Task: among 16 crystals that contain cadmium, find one with an effective electron mass of 0.24 mₑ, within 0.02 mₑ. The effective electron mass is calculated one candidate at a time with mBJ in VASP. Geometries were taken from PBE relaxations done before these calculations.

Below, the minimum direct gap of each candidate, taken from earlier calculations.

| candidate | structure | minimum direct gap (eV) |
|---|---|---|
| LiCdAsO4 | I-4 | 5.50 |
| Cd3TeSeS | Cm | 1.19 |
| BeCd2SeS2 | P3m1 | 2.10 |
| MgZn4CdO6 | Cm | 2.53 |
| Cd2SO4 | P2/c | 3.38 |
| Cd2B2O5 | P-1 | 4.71 |
| ZnCd2Te3 | Cm | 1.72 |
| Mg3Zn4CdTe8 | Pm | 2.31 |
| CdHg4Se4S | Imm2 | 0.36 |
| HfCd2PbO6 | I4/m | 2.51 |
| Cd4Hg2Se5S | P3m1 | 0.92 |
| Zn6CdO7 | Imm2 | 2.15 |
| MgZn2Cd2S5 | R3m | 3.02 |
| Cd5SeS4 | R3m | 2.07 |
| Be4CdSe5 | I-4m2 | 3.22 |
| Mg2ZnCdS4 | I-42m | 3.75 |

In earlier results on crystals that contain cadmium, minimum direct gaps and effective electron masses mostly rise together: a larger minimum direct gap, a larger effective electron mass. That guides the choice.

1. Starting with Be4CdSe5 gives 0.37 mₑ.
2. Too high. A crystal with a smaller minimum direct gap comes next: Cd5SeS4, at 2.07 eV. It gives 0.23 mₑ.

With this result, the crystal sought is identified.